The lattice parameter a of Si (diamond) as a function of share of Si replaced by Ge

For Si (diamond), we need the share of Si replaced by Ge at which its lattice parameter a comes to 5.53 Å within 0.01 Å. We find it with LDA runs in CP2K 2026.2. Only the settings 0, 25, 50, 75 and 100 % are available for runs.

At 50 %, the first result is 5.48 Å. The value is below the target. With only one point, the direction is unclear, so we try 25 % and get 5.43 Å. Drawing a straight line through the last two points puts the target near 75 %. We run the closest available setting, 75 %, and get 5.53 Å. Since this falls within the tolerance, no further run is needed.